# Determination of the biaxial strain in the (001) plane that sets the volume per atom of Ti2N (I4_1/amd)

At which biaxial strain in the (001) plane does the volume per atom of Ti2N (I4_1/amd) come to 12.708 Å³, to within 0.030 Å³? Calculations with PET-MAD-S 1.6 in UPET 0.3.1 are used to find out. Calculations are available only at the following settings: -1.6, -0.8, 0, +0.8 and +1.6 %.

The first run, at 0 %, gives 12.562 Å³.

The last value is too low. Because stretching a crystal usually gives it more volume, the search moves to +0.8 %. The result there is 12.695 Å³. This is within the tolerance, and the search ends.